### Worked exercise: finding the strain along [0001] under uniaxial stress that gives GaInAsN (P3m1) a chosen mean nearest-neighbour distance

The mean nearest-neighbour distance of GaInAsN (P3m1) depends on the strain along [0001] under uniaxial stress. We look for the strain along [0001] under uniaxial stress at which it equals 2.1375 Å, within 0.0009 Å. All runs use PBEsol in VASP. Runs are possible only at the settings -1.2, 0, +1.2 and +2.4 %.

At +2.4 %, the calculation gives 2.1397 Å. Physics helps here: stretching a crystal usually moves its atoms apart. The current value is too high. So we move to +1.2 %. Its result is 2.1350 Å. The results for +1.2 % and +2.4 % lie on either side of 2.1375 Å. These two settings are neighbours. Neither is within the tolerance. We therefore keep +2.4 %, whose result is 2.1397 Å. The target would be reached at about +1.8 % on a straight line between them.